**The search for a specified band gap among crystals of space group R3c**

We look among 12 crystals of space group R3c for one with a band gap of 1.38 eV, within 0.10 eV. The candidates are calculated one after the other with r2SCAN, using the unnamed plane-wave code.

Earlier calculations give the volume per atom for every candidate, as set out in the following table.

```
candidate  volume per atom (Å³)
ScCrO3                    10.51
InBiO3                    14.49
Ag3AsO4                   14.46
Ag3SbS3                   22.79
ScAlO3                     9.76
CaHgH3                    14.47
SrHgCl3                   31.41
TiMnO3                    10.69
NaTaS3                    21.32
TiZnO3                    10.26
InBiC3N6                  15.80
ZrCdO3                    12.99
```

Among crystals of space group R3c, a larger volume per atom has mostly gone together with a smaller band gap in earlier results, and this is used to choose among the candidates.

The search begins with ScCrO3, for which the calculation gives 2.67 eV.

The result is above the target. We therefore move to a larger volume per atom and take InBiC3N6 (15.80 Å³), which gives 3.00 eV.

Here the rule of thumb fails, as InBiC3N6 is further from the target. Since volume per atom is not all that counts, we proceed with the search. As the result lies above the target, the next choice is NaTaS3, with a larger volume per atom of 21.32 Å³. It gives 1.32 eV.

That matches the target, 1.38 eV, and the search ends here.